We look for a longitudinal speed of sound of 4.86 km/s, within 0.30 km/s, among 11 crystals of space group F-43m. Each candidate gets its own PBEsol calculation in VASP 6.6.1. Earlier calculations give the volume per atom for each candidate. The values are listed below.

| candidate | volume per atom (Å³) |
|---|---|
| CsNaGeF6 | 16.96 |
| LiGaInPt | 15.81 |
| Na4WMoO8 | 13.48 |
| Be5Co | 7.92 |
| TiSi5N8 | 8.75 |
| MgZnFeH6 | 6.76 |
| ReTeS | 21.03 |
| PtTeS | 24.64 |
| TiGaFeCo | 11.76 |
| CsKB6H6 | 13.61 |
| Mg4TiSnO8 | 10.90 |

For crystals of space group F-43m, volume per atom and longitudinal speed of sound mostly move in opposite directions in earlier results. A larger volume per atom thus points to a lower longitudinal speed of sound. This rule is limited to crystals of space group F-43m.

The first candidate is ReTeS. Its longitudinal speed of sound comes out at 3.97 km/s.

Too low. Next comes CsNaGeF6, whose volume per atom is smaller at 16.96 Å³. Its result is 3.48 km/s.

The result for CsNaGeF6 moved away from the target, against the rule of thumb. So the volume per atom is not all that counts. The search continues. Since the result is too low, the next choice is Na4WMoO8, with a smaller volume per atom of 13.48 Å³. The calculation gives 4.70 km/s.

This is within the tolerance. The search is complete.